Target: a minimum direct gap of 4.1 eV ± 0.1 eV, sought among 9 crystals that contain germanium. Each candidate is a separate LAK calculation in VASP. The calculations use structures previously relaxed with a different method, r2SCAN.

The mean atomic mass of each candidate is already known and is listed below.

| candidate | mean atomic mass (u) |
|---|---|
| ZnAg2GeTe4 (I-4) | 108 |
| Si5Ge (Imm2) | 36 |
| Zr2GeO6 (P-3m1) | 39 |
| GeO2 (P6_222) | 35 |
| Si3Ge2Sn (Imm2) | 58 |
| CsGeI3 (P4/mbm) | 117 |
| Si3Ge5 (P3m1) | 56 |
| ZnCu2GeTe4 (I-4) | 97 |
| Mg2SiGeO6 (R3) | 25 |

Earlier results for crystals that contain germanium show that those with a higher mean atomic mass mostly have a smaller minimum direct gap, and this guided the choice of candidates. A first calculation for ZnCu2GeTe4 returns 0.4 eV. To bring the value up, a candidate with a lower mean atomic mass is needed. GeO2, whose mean atomic mass is 35 u, gives 4.1 eV. As this is close enough to the target of 4.1 eV, no further crystals were examined.